Matching a prescribed volume per atom within a set of crystals of space group Pmm2

Using CP2K with PBEsol, volume per atom is calculated candidate by candidate to find which of 14 crystals of space group Pmm2 reaches 15.514 Å³ within 1.000 Å³. The mean atomic mass of each candidate is already known and listed below.

| candidate | mean atomic mass (u) |
|---|---|
| ScAlN2 | 25.0 |
| Li3ZnPt3Sn | 98.8 |
| MnCoB4 | 26.2 |
| ZrHf2NbO8 | 55.8 |
| Sr2HfTiO6 | 49.8 |
| KLaTi2O6 | 37.0 |
| BaPbPBr | 113.9 |
| ZrHf2SnO8 | 57.9 |
| ZrHfSe2O2 | 76.6 |
| CoPdAsP | 67.8 |
| GaInSbN | 80.1 |
| CsBiTeSe | 137.1 |
| NiCu4PdSn2 | 82.1 |
| Ta2NbMoP4 | 84.3 |

The choice of candidates relies on a trend from earlier results for crystals of space group Pmm2: a higher mean atomic mass mostly goes with a larger volume per atom.

We begin with KLaTi2O6, obtaining 11.870 Å³. Since the value is too low, Sr2HfTiO6 is tried next, having a higher mean atomic mass of 49.8 u. It yields 12.919 Å³. Linear estimation from the latest pair suggests a mean atomic mass near 81.5 u, so NiCu4PdSn2 (82.1 u) is next, yielding 14.355 Å³. From a straight line through the two latest points, the target lies near a mean atomic mass of 108.2 u. We calculate BaPbPBr, at 113.9 u, and obtain 43.761 Å³. Following a straight line through the last two results points to a mean atomic mass of roughly 83.4 u. The nearest candidate, Ta2NbMoP4 with 84.3 u, gives 15.241 Å³. With a result of 15.241 Å³, Ta2NbMoP4 reaches the target of 15.514 Å³ in five runs.